The question for Na2CO3 (P6_3/mmc) is at which share of Na replaced by Ag its volume per atom reaches 12.10 Å³, within 0.04 Å³. We are answering it with r2SCAN calculations in VASP 6.6.1. The available settings are 0, 25, 50, 75 and 100 %, and nothing in between can be run.

First up is the run at 0 %, which gives 11.98 Å³. A value that is too low from the very end of the range narrows things down to one side. Our next run therefore used 50 %, and it returned 12.18 Å³.

Drawing a straight line through the last two results puts the target near 30 %. We ran the closest available setting, 25 %, and got 12.09 Å³. This is close enough to the target of 12.10 Å³, and we stop after three runs.

For reference, the full set of runs follows in the order they were carried out.

| share replaced (%) | volume per atom (Å³) |
|---|---|
| 0 | 11.98 |
| 50 | 12.18 |
| 25 | 12.09 |